This page records a search for the pressure that gives Cd (hcp) a mean nearest-neighbour distance of 2.97 Å, within 0.01 Å. All runs were made with PBEsol in Quantum ESPRESSO. Only the settings 0, 2, 4 and 8 GPa can be used for the runs.

A first run at 8 GPa gives 2.90 Å. Because pressure usually brings the atoms closer together, a value that is too low indicates on which side the next setting should lie. The setting 2 GPa was taken and yielded 2.94 Å. The value moved toward the target without reaching it. Going further, to 0 GPa, gives 2.97 Å. With this, the target of 2.97 Å is met within the tolerance, and the search is ended.

For reference, all runs are collected below in the order in which they were made.

| pressure (GPa) | mean nearest-neighbour distance (Å) |
|---|---|
| 8 | 2.90 |
| 2 | 2.94 |
| 0 | 2.97 |